Calculations with LAK in VASP are used to find the strain along [111] under uniaxial stress that brings the Fermi velocity of TaCo3 (Cu3Au type) to 3.050 ×10⁵ m/s, within 0.007 ×10⁵ m/s. Relaxation of the crystal structures was done first, with r2SCAN. Calculations are available only at the following settings: -3, -1.5, 0, +1.5 and +3 %.

At 0 %, the first run yields 3.088 ×10⁵ m/s. The result lies above the target, and one run cannot show which way to move. The run at +1.5 % gives 3.049 ×10⁵ m/s. The target of 3.050 ×10⁵ m/s is thus met within the tolerance, and the search stops here. An interpolation between the runs gives about +1.46 % for exactly 3.050 ×10⁵ m/s.